Y2ScAlO6 (P-6m2): the pressure needed for a wanted lattice parameter c

Using PET-OMAD-S in UPET, I look for the pressure at which Y2ScAlO6 (P-6m2) reaches a lattice parameter c of 11.6994 Å, within 0.0080 Å. Runs are available at 0, 1.5, 3 and 6 GPa and at no other settings.

Starting at 0 GPa, I get 11.7205 Å.

Result so far: too high. It is known that pressure usually shortens the lattice parameters, which points to 3 GPa. That run gives 11.6467 Å.

The linear estimate from the last two runs is about 0.9 GPa. I run the closest setting, 1.5 GPa, and get 11.6828 Å.

The search ends without a match. Results for 0 GPa and 1.5 GPa, adjacent settings, fall on either side of 11.6994 Å, and both are outside the tolerance. 1.5 GPa comes closest at 11.6828 Å. Interpolating linearly between them, I estimate the target setting at about 0.8 GPa.